### A numerical search through crystals of space group R-3m for a wanted Fermi velocity

Aim: a crystal among 12 crystals of space group R-3m with a Fermi velocity of 2.582 ×10⁵ m/s, within 0.080 ×10⁵ m/s. Method: revPBE in SIESTA, one candidate at a time. The geometries had been relaxed with PBE before I ran these calculations. Known beforehand is the mean atomic mass of each candidate, as listed here:

| candidate | mean atomic mass (u) |
|---|---|
| ZrTiGe2 | 71 |
| CoAg | 83 |
| LiNiO2 | 24 |
| Co2NiCu | 60 |
| VAuO2 | 70 |
| VMnN2 | 33 |
| AuBO2 | 60 |
| Co2NiIr | 92 |
| LiMnO2 | 23 |
| FePd | 81 |
| AuSbO2 | 88 |
| FeCo2Ni | 58 |

Among crystals of space group R-3m, a higher mean atomic mass has mostly gone with a higher Fermi velocity in earlier results. I let this guide my choice.

My first calculation is for VAuO2. It gives 3.075 ×10⁵ m/s. With the result above the target, I go to a lower mean atomic mass and calculate FeCo2Ni (58 u). It gives 2.638 ×10⁵ m/s. With this crystal the target is met, and I end the search after two runs.